## Screening of crystals that contain cadmium for a given elastic constant C44

Objective: an elastic constant C44 of 18 GPa ± 1 GPa among 12 crystals that contain cadmium. Method: Stillinger-Weber in LAMMPS, one candidate per run.

Earlier calculations give the following values of mean nearest-neighbour distance for the candidates.

| candidate | mean nearest-neighbour distance (Å) |
|---|---|
| Zn2Cd3Te3S2 (R3m) | 2.56 |
| Cd8Te3Se4S (P3m1) | 2.62 |
| Zn4CdTe5 (R3m) | 2.65 |
| Zn2CdHgSe4 (P3m1) | 2.51 |
| CdHg6Te4Se3 (R3m) | 2.70 |
| Cd6SeS5 (P3m1) | 2.53 |
| Zn5CdSe3S3 (P3m1) | 2.41 |
| Zn4Cd4Te5S3 (P3m1) | 2.55 |
| Zn3Cd2TeS4 (R3m) | 2.43 |
| Cd6Se5S (P3m1) | 2.59 |
| Zn4CdTe2Se3 (R3m) | 2.52 |
| Zn3CdTeS3 (P3m1) | 2.42 |

For crystals that contain cadmium, earlier results link a larger mean nearest-neighbour distance to a mostly lower elastic constant C44. The next candidate is chosen on that basis.

Cd6SeS5 is calculated first and gives 37 GPa.

The value exceeds the target. Next is CdHg6Te4Se3, which has a larger mean nearest-neighbour distance (2.70 Å). Result: 15 GPa.

The last two results, joined by a straight line, point to a mean nearest-neighbour distance of roughly 2.68 Å. Next: Zn4CdTe5 (2.65 Å), result 17 GPa.

That matches the target of 18 GPa, so this crystal is the one sought. The search is complete after three runs.